## Picking one of the crystals that contain silicon by its band gap

Among 15 crystals that contain silicon, which one reaches a band gap of 4.9 eV, within 0.2 eV? We calculate the band gap with HSE06@PBE in GPAW, candidate by candidate. The geometries come from an earlier relaxation with r2SCAN. Each candidate's mean atomic mass is known in advance, as follows:

| candidate | structure | mean atomic mass (u) |
|---|---|---|
| ZrSiGe2O8 | Cmmm | 32.71 |
| Si3Ge | P3m1 | 39.22 |
| K3SiBr7 | P4/mbm | 64.06 |
| SiGeSn4O8 | P3m1 | 50.25 |
| Si3Ge3N8 | Pm | 29.59 |
| Zr2HfSiO8 | Pmmm | 43.08 |
| SiGe5 | I-4m2 | 65.21 |
| ZrHfSiGeO8 | I-4 | 41.54 |
| SiGe2Sn3N8 | Pm | 45.82 |
| Si3CO8 | P3m1 | 18.69 |
| Zr3Hf3Si2O16 | F222 | 46.72 |
| HfSi3O8 | P3m1 | 32.56 |
| Si22SnC | Amm2 | 31.19 |
| SiGe | C2/c | 50.36 |
| Si3Sn | Cmcm | 50.74 |

We know something from earlier results. In crystals that contain silicon, the band gap is mostly smaller when the mean atomic mass is higher. The search uses this. The first candidate is SiGe. Its band gap comes out as 1.1 eV. The last result is too low. So the next candidate has a lower mean atomic mass: Si3Ge3N8, at 29.59 u. It gives 4.9 eV. This is the crystal we wanted. No further candidates are needed.